Which of 15 crystals that contain zirconium comes to a density of 13.424 g/cm³, give or take 0.200 g/cm³? To find out, SCAN calculations in VASP are run for one candidate at a time.

The following table lists the candidates with the mean atomic mass of each, taken as known.

```
candidate    structure  mean atomic mass (u)
Zr4NiPt3Ge4        R3m                108.28
Zr2TiTaN2         Amm2                 73.21
ZrHfGe2O8        I-4m2                 45.25
BaZrAl2O6          R32                 37.85
Rb2ZrCl6         Fm-3m                 52.76
Ba2ZrTiO6        Fm-3m                 50.97
CaZrAl2O6          R32                 28.13
Zr2HfTiO8         C222                 44.73
ZrBeSi        P6_3/mmc                 42.77
Zr2TiNb2N5        R-3m                 48.62
ZrOs         CsCl type                140.73
Ba3ZrTi2O9        P4mm                 49.53
ZrTaSi          P4/nmm                100.09
BaSrZrSnO6         I-4                 53.09
ZrTaNbSi6           P2                 59.29
```

Earlier results for crystals that contain zirconium point to a tendency for the density to be higher when the mean atomic mass is higher, and the search makes use of this.

The calculation for BaSrZrSnO6, the first candidate, yields a density of 6.283 g/cm³.

To bring the result up, a crystal with a higher mean atomic mass is needed, and Zr4NiPt3Ge4, with a mean atomic mass of 108.28 u, gives 9.683 g/cm³.

That is too low, so a crystal with a higher mean atomic mass is chosen next: ZrOs, whose mean atomic mass is 140.73 u. It gives 13.517 g/cm³.

The result lies within the allowed deviation from the target, and this crystal ends the search.